Exercise: which of 14 crystals that contain lanthanum has a bulk modulus of 84 GPa, within 5 GPa? The bulk modulus is calculated with PBE in the unnamed code, one candidate at a time. From earlier calculations, the candidates have the following values of formation energy.

| candidate | structure | formation energy (eV/atom) |
|---|---|---|
| LaInPt | P-62m | −0.9780 |
| La2ScAlO6 | R3 | −3.1546 |
| LaAs | NiAs type | −1.3651 |
| La2SiGeO7 | Cm | −2.8495 |
| La4ZrHf3O14 | R-3m | −3.5209 |
| La2Ge | P6_3/mmc | −0.5483 |
| La2YScO6 | Pm | −3.4172 |
| CaLaTa2O6 | Fm-3m | −2.7235 |
| LaSc2AlO6 | R3 | −3.2525 |
| LiLaTi2O6 | P4/mmm | −2.9980 |
| LaSiGe | I-4m2 | −0.6639 |
| BaLaCu2O6 | P4/mmm | −1.6543 |
| LaScSi2O7 | C2 | −3.1585 |
| La4Bi3Sb | Pm-3m | −1.1160 |

Guide: in earlier results for crystals that contain lanthanum, the bulk modulus is mostly lower where the formation energy is higher.

1. Calculating CaLaTa2O6 first yields a bulk modulus of 190 GPa.
2. The result is above the target, so we move to a higher formation energy and take LaSiGe, at −0.6639 eV/atom. Result: 68 GPa.
3. A straight line through the last two results puts the target at a formation energy of about −0.9340 eV/atom. Of the crystals left, LaInPt comes nearest (−0.9780 eV/atom), and it gives 86 GPa.

This is the one looked for. It agrees with 84 GPa within the tolerance.